At which shear strain between [0001] and [11-20] does the mean nearest-neighbour distance of Ti3CN2 (P-3m1) reach 2.09 Å, within 0.01 Å? Calculations with PBE in VASP 6.6.1 answer this. The accessible settings are limited to 0, +1.5, +3 and +4.5 %.

The first run, at +3 %, gives 2.11 Å. The value is too high. With only one run, the direction is unknown, so +1.5 % is tried next and gives 2.12 Å. The change went the wrong way. At +4.5 %, on the other side, the result is 2.09 Å. The target 2.09 Å is met within the tolerance, which ends the search after three runs.

The table lists every run above in the order in which it was made.

```
strain (%)	mean nearest-neighbour distance (Å)
3	2.11
1.5	2.12
4.5	2.09
```